Among 9 crystals of space group Cm that contain phosphorus, a crystal with a bulk modulus of 69 GPa (tolerance 1 GPa) was sought. Each candidate was calculated in turn with PET-OMat-S+D3(BJ) in UPET.

The formation energy of each candidate was already known from earlier calculations and is listed below.

```
candidate       formation energy (eV/atom)
Al5In3Sb4As2P2                       -0.16
As4P3I3                              -0.06
TaNb2P3                              -1.04
Al4In8SbAsP10                        -0.27
SiGe5P6                              -0.03
AlIn4Sb2P3                           -0.14
Al3In3SbP5                           -0.30
In5As4P                              -0.17
Al3SbAsP                             -0.32
```

Among crystals of space group Cm that contain phosphorus, earlier data showed formation energy and bulk modulus mostly moving in opposite directions: a higher formation energy usually meant a lower bulk modulus. Candidates were picked accordingly. The search started with Al4In8SbAsP10, which gave 67 GPa. Too low. The next candidate, Al3In3SbP5, had a lower formation energy (-0.30 eV/atom) and gave 69 GPa. This crystal satisfied the criterion, and the search was closed.